# Crystals of two elements: selection by volume per atom

The aim is to find, among 15 crystals of two elements, one with a volume per atom of 11.89 Å³ within 0.90 Å³. Candidates are calculated one at a time with PBE in the unnamed code.

Known values of the mean atomic mass for the candidates are as follows.

```
candidate	structure	mean atomic mass (u)
Mg2H3	P6/mmm	10
B2O	P-3m1	13
Mo2Sb	Pn-3m	105
ZnC	Immm	39
Cd3O2	I4/mmm	74
NaI	R-3m	75
SrRe2	cubic Laves	153
AlH3	P6/mmm	8
Hf3C	Cu3Au type	137
GaB2	fluorite	30
CuI	Pm-3n	95
Zr3C2	P-62m	60
Si2As	P4/mmm	44
Ta2Ag	R-3m	157
MgSe	wurtzite	52
```

Among crystals of two elements, a higher mean atomic mass has in earlier results mostly gone with a larger volume per atom. The search makes use of this.

Starting with NaI, the result is 34.46 Å³.

This is too high, so a crystal with a lower mean atomic mass is taken next: AlH3, whose mean atomic mass is 8 u. It gives 10.72 Å³.

A linear estimate places the target at a mean atomic mass of about 11 u. Among the remaining candidates, Mg2H3 is nearest with 10 u, and its result is 11.30 Å³.

The crystal therefore meets the requirement, and the search stops after three runs.